We want the shear strain between [0001] and [1-100] at which Ru2N (R-3m) has a mean nearest-neighbour distance of 2.079 Å, give or take 0.003 Å. I used PBE in GPAW to find it. The runs are limited to 0, +1.8, +3.6 and +5.4 %.

At 0 %, the first result is 2.133 Å. My first run sat at the very end of the available settings. Its value came out too high. So the search can only move in one direction. I ran +1.8 % next. The result is 2.114 Å. The linear estimate from the last two runs is about +5.1 %. I used +5.4 %, the closest setting, and got 2.078 Å. This is close enough to 2.079 Å. The search ends after three runs.